### Tuning the mean nearest-neighbour distance of Ti3Al2Mo3C4 (P3m1) by biaxial strain in the (10-10) plane

Target: mean nearest-neighbour distance of Ti3Al2Mo3C4 (P3m1) equal to 2.197 Å, within 0.001 Å. The biaxial strain in the (10-10) plane needed is found from PET-OMat-S calculations in UPET 0.3.1. Only the settings -2, -1, 0, +1 and +2 % are available for calculation.

The search begins at 0 %, which gives 2.221 Å. The value so far is too high. Since stretching a crystal usually moves its atoms apart, the next setting was taken on the side this indicates: -1 %, which gave 2.209 Å. A straight line through the last two runs reaches the target at about -2.0 %. The nearest available setting, -2 %, gives 2.197 Å. The result lies within the tolerance of the target, so the search was ended after three runs.